We searched for the share of Cl replaced by Br at which CuCl (wurtzite) had a mean nearest-neighbour distance of 2.390 Å, allowing a deviation of 0.002 Å. All runs used GFN1-xTB in tblite 0.8.0. We restricted ourselves to 0, 16.7, 50, 83.3 and 100 %, because no calculations could be carried out at any other setting.

We started at 0 % and got 2.385 Å. We had started at one end of the range, and the result there was already too low. Because no setting lay further out on that side, the search could only continue in the other direction. The next run used 16.7 % and returned 2.391 Å. That was close enough, and the search ended here. An interpolation between the runs put the exact value of 2.390 Å at about 13.9 %.